We want the biaxial strain in the (10-10) plane that brings the volume per atom of InTlN2 (P3m1) to 16.635 Å³, give or take 0.030 Å³. Calculations with PBEsol, run in GPAW, are used to find it. For reference, the available settings are -1, 0, +1 and +2 %, and no others.

Starting at −1 %, the result is 16.139 Å³. Current result too low. Physically, stretching a crystal usually gives it more volume. That points towards +1 %, which returns 16.475 Å³. By a linear estimate the target sits at about +2.0 %, so the next run is at the nearest available setting, +2 %. Result: 16.650 Å³. That is within the tolerance of the target, so the search stops here after three runs.

Full list of runs, earliest at the top:

<table>
<tr><th>strain (%)</th><th>volume per atom (Å³)</th></tr>
<tr><td>−1</td><td>16.139</td></tr>
<tr><td>1</td><td>16.475</td></tr>
<tr><td>2</td><td>16.650</td></tr>
</table>